### Which pressure gives SrCaAl2O6 (P4/mmm) the wanted mean nearest-neighbour distance

We look for the pressure that brings the mean nearest-neighbour distance of SrCaAl2O6 (P4/mmm) to 2.0156 Å (tolerance 0.0020 Å), calculating with PBE in VASP. Settings available for runs: 0, 3, 6 and 9 GPa. Intermediate values are not covered.

A first run at 0 GPa yields 2.0522 Å. So far the result is too high. It is known that pressure usually brings the atoms closer together, so 3 GPa is the next setting to try. It gives 2.0394 Å. The last two runs, joined by a straight line, point to about 8.6 GPa. The closest setting we can use is 9 GPa, giving 2.0166 Å. This matches the target of 2.0156 Å within tolerance. The search stops after three runs.